Finding the share of P replaced by As at which Be2SiGeP4 (I-4) reaches a target formation energy

At what share of P replaced by As is the formation energy of Be2SiGeP4 (I-4) −0.22 eV/atom, to within 0.01 eV/atom? We find out with PBEsol calculations in GPAW 26.7.0. Runs are possible only at 0, 25, 50, 75 and 100 %.

Starting at 0 %, the calculation returns −0.34 eV/atom. The first run uses the setting at one end of the range and gives a value that is too low. Only settings on one side remain, so 25 % comes next. It gives −0.29 eV/atom.

A straight line through the last two results puts the target at roughly 60 %. At 50 %, the nearest setting available, the value is −0.26 eV/atom. A linear estimate places the target at about 83 %. Since 75 % is the nearest available setting, the next run uses it and gives −0.22 eV/atom. That is within the tolerance. The search ends after four runs.